The aim of this search is to find which of 8 films with (100) faces has an ionisation energy of 4.559 eV, within 0.100 eV. The ionisation energy is calculated for one candidate at a time with vdW-DF in SIESTA 5.4.2. The geometries were not relaxed in the present calculations. They had been relaxed earlier with PBEsol.

The band gap of each candidate is known from earlier calculations and is listed below.

| candidate | crystal structure | film | band gap (eV) |
|---|---|---|---|
| MgSiO3(100) | C2/m | 6.2 Å | 5.084 |
| Si2Sn(100) | Imma | 8.1 Å, H-capped | 0.892 |
| Sr2ZrTiO6(100) | I4/m | 11.2 Å | 3.048 |
| SiGe4(100) | C2/m | 17.2 Å, H-capped | 0.831 |
| MgCd4Te3Se2(100) | I-4m2 | 4.5 Å | 2.085 |
| GaIn2As3(100) | I-4m2 | 8.4 Å | 0.987 |
| Pb5Te2Se3(100) | C2/m | 6.4 Å | 0.847 |
| SiGeO4(100) | P2_1 | 4.4 Å | 4.140 |

Within films with (100) faces, earlier results suggest that the ionisation energy is mostly higher where the band gap is larger. The candidates are chosen with this in mind. The search started from MgSiO3(100), for which the calculated ionisation energy is 7.855 eV. As the value is too high, the search moved to a smaller band gap, taking GaIn2As3(100) (0.987 eV). The outcome was 4.864 eV. Because the result is too high, a candidate with a smaller band gap followed, namely Pb5Te2Se3(100) with 0.847 eV. The calculated value is 4.580 eV. The result matches the target of 4.559 eV, so this is the crystal that was looked for.